We want the pressure at which the volume per atom of LiSbS2 (Pmmm) reaches 19.1 Å³, within 0.1 Å³, and we find it with LDA calculations in SIESTA. The settings we can actually compute are 0, 2, 4 and 8 GPa, and that is the full list.

We start at 0 GPa and get 21.7 Å³. Right now we are too high. Here the physics helps: pressure lowers the volume per atom. That points us to 2 GPa, which gives 20.9 Å³. The linear estimate from the last two runs puts the target at about 6.5 GPa. So we go to 8 GPa, the nearest setting we have, which gives 19.0 Å³. We now hit 19.1 Å³ within the tolerance, which finishes the search after three runs.

Let's put every run in one table, in the order we made them.

\begin{tabular}{lr}
\hline
pressure (GPa) & volume per atom (Å³) \\
\hline
0 & 21.7 \\
2 & 20.9 \\
8 & 19.0 \\
\hline
\end{tabular}